Identifying a crystal of specified minimum direct gap among crystals of two elements

Calculations with LDA, performed in ABINIT 10.8.3 for one candidate at a time, are used to find which of 12 crystals of two elements has a minimum direct gap of 1.16 eV to within 0.20 eV. The geometries were taken from an earlier relaxation with PBE+D3(BJ).

The candidates are listed below together with their mean atomic mass, which is known beforehand.

| candidate | structure | mean atomic mass (u) |
|---|---|---|
| HfS2 | CdI2 type | 81 |
| PbI2 | P3m1 | 154 |
| TaF5 | I4/m | 46 |
| In2S3 | P-3m1 | 65 |
| Bi2S3 | R-3m | 103 |
| SnO | Pmn2_1 | 67 |
| CuI | wurtzite | 95 |
| SnS2 | I-42d | 61 |
| SiS2 | P2_1/c | 31 |
| MgCl2 | R-3m | 32 |
| SnS2 | P6_3mc | 61 |
| GaSe | R3m | 74 |

In earlier results for crystals of two elements, the crystals with a higher mean atomic mass mostly have a smaller minimum direct gap. The search makes use of this. The first candidate is HfS2, with a calculated minimum direct gap of 1.65 eV. This is too high, so a crystal with a higher mean atomic mass is taken next. The choice is CuI, with a mean atomic mass of 95 u, and it gives 1.03 eV. This result matches the target within the tolerance, so the crystal is the one being looked for. The search required two runs.